# Looking for a target minimum direct gap among films that contain chlorine

Using PBEsol in GPAW 26.7.0, we calculate the minimum direct gap of 17 films that contain chlorine one by one until one comes within 0.20 eV of 4.47 eV.

For each candidate, the mean nearest-neighbour distance is already known from earlier calculations:

| candidate | crystal structure | film | mean nearest-neighbour distance (Å) |
|---|---|---|---|
| Sr2ICl3(010) | – | 13 Å, I at the surface | 2.907 |
| CsCl(110) | rock salt | 9.8 Å | 3.328 |
| CuAgBrCl(11-20) | P3m1 | 4.0 Å | 2.299 |
| Cs2SnCl6(110) | Fm-3m | 14.6 Å | 2.695 |
| Rb2SnCl6(111) | Fm-3m | 11.7 Å | 2.670 |
| Cs2GeCl6(111) | Fm-3m | 5.9 Å | 2.582 |
| K4NaCl5(001) | I4/m | 12.3 Å | 2.949 |
| CsTlCl2(001) | – | 14 Å, Tl at the surface | 3.109 |
| LiAgCl2(110) | P4/mmm | 8.0 Å | 2.590 |
| Na3Ag2Cl5(001) | – | 14 Å, Ag at the surface | 2.722 |
| SiGe3Cl(010) | – | 13 Å, H-capped, Cl at the surface | 2.308 |
| Cs5Cl3F2(110) | – | 14 Å, F at the surface | 3.225 |
| Rb2CdCl4(100) | I4/mmm | 13.0 Å | 2.753 |
| Cs5Br4Cl(100) | I4/m | 22.6 Å | 3.485 |
| CuCl(11-20) | wurtzite | 3.7 Å | 2.203 |
| CdBiS2Cl(001) | Pnma | 12.5 Å | 2.555 |
| SrCl2(010) | – | 13 Å, Cl at the surface | 2.833 |

Among films that contain chlorine, a larger mean nearest-neighbour distance has mostly gone together with a larger minimum direct gap in earlier results, which helps guide the choice here.

1. The first candidate is CuAgBrCl(11-20), and its minimum direct gap comes out as 1.48 eV.
2. Too low, so the next candidate should have a larger mean nearest-neighbour distance. We take CsTlCl2(001) (3.109 Å) and get 3.38 eV.
3. To bring the value up, we choose a crystal with a larger mean nearest-neighbour distance, namely CsCl(110) (3.328 Å). The result is 4.34 eV.

So this crystal matches within the tolerance, and the search stops here.